The question addressed here is which of 11 crystals that contain fluorine reaches a volume per atom of 16.11 Å³, allowing a deviation of 0.90 Å³. Candidates were calculated singly with PBE in GPAW 26.7.0. For every candidate, the mean atomic mass is known beforehand and given below.

```
candidate          mean atomic mass (u)
CsRbGeF6 (F-43m)                     45
Rb2ClF (Pma2)                        56
CsRbClF (P4mm)                       68
YScF6 (P-3m1)                        31
Ba2ClOF (Cmme)                       69
Rb3KCl2F2 (Pm)                       51
Cd3Br4F2 (I4/mmm)                    77
HfCrF6 (Fm-3m)                       43
HfSn3F10 (Pmmm)                      52
KAlAgF5 (Pmmm)                       34
Ba2SbF (P4/mmm)                     104
```

For crystals that contain fluorine, earlier results indicate that the volume per atom is mostly larger where the mean atomic mass is higher. The choice of candidates follows this tendency. For CsRbClF, the first candidate, the calculated volume per atom is 35.63 Å³. The value lies above the target. YScF6, whose mean atomic mass is lower at 31 u, is therefore calculated next and gives 13.59 Å³. Linear estimate from the last two results: a mean atomic mass of about 35 u. The closest remaining candidate is KAlAgF5, at 34 u. It gives 15.80 Å³. This crystal meets the target within the tolerance and is the one sought.